The question was at which thickness of a film with (110) faces the mean nearest-neighbour distance of GeS2 (I-42d) would reach 2.196 Å, within 0.002 Å, and we answered it with PBEsol calculations in CP2K 2026.2. Only the settings 7.9, 9.8, 11.8 and 13.8 Å are admissible for the calculations.

We started at 13.8 Å and got 2.204 Å.

That first run, at the outermost setting, gave a value that was too high. Nothing lay past it, so we went the other way to 11.8 Å, and the result was 2.196 Å.

So we had hit the target within the tolerance and stopped.